Our aim was to tune the biaxial strain in the (100) plane until the density of states near the Fermi level of PtSnSe4 (C2/m) came within 0.007 states/eV per atom of 0.075 states/eV per atom. All runs were done in SIESTA 5.4.2 with LDA. The structures we used were relaxed beforehand with a different method, PBE+D3(BJ). Our choice was restricted to the settings we could actually run, which were -2.4, 0, +1.2 and +2.4 %.

The first run, at 0 %, gives 0.149 states/eV per atom. The value is above the target, but from a single run we do not know in which direction to move. A second run at +1.2 % gives 0.186 states/eV per atom. Drawing a straight line through the last two results puts the target near -2.4 %, so we ran the closest available setting, -2.4 %, and got 0.079 states/eV per atom. We stopped here, since this result is within the tolerance. In total the search took three runs.